Among 13 crystals that contain selenium, the search is for one with a minimum direct gap of 0.512 eV within 0.070 eV, using AM05+U calculations in VASP, one candidate at a time. For each candidate, the volume per atom is already known from earlier calculations:

```
candidate     structure  volume per atom (Å³)
BeSe        zinc blende                  17.0
Cd5Te3Se2         I-4m2                  32.1
MgZn3Se2S2         P3m1                  21.5
Zn2Hg2SeS3         P3m1                  22.8
Mg2Zn2SeS3         P3m1                  21.4
Zn2Pb2SeS3         P3m1                  26.1
Zn2CdSe3           P3m1                  23.9
CdSe        zinc blende                  28.5
GaCuSeS              Cc                  20.0
Zn3CdSe2S2         P3m1                  22.0
ZnSe        zinc blende                  21.7
Zn3HgSe2S2         P3m1                  22.1
Zn2Cd2SeS3         P3m1                  22.6
```

The choice draws on earlier results for crystals that contain selenium: those with a larger volume per atom mostly show a smaller minimum direct gap. The first candidate is Zn2Cd2SeS3, with a minimum direct gap of 1.436 eV. Too high. Next comes Zn2Pb2SeS3, whose volume per atom is larger, at 26.1 Å³, and its result is 1.201 eV. With the result too high, CdSe is chosen for its larger volume per atom of 28.5 Å³. It yields 0.559 eV. With this result, the crystal sought has been found.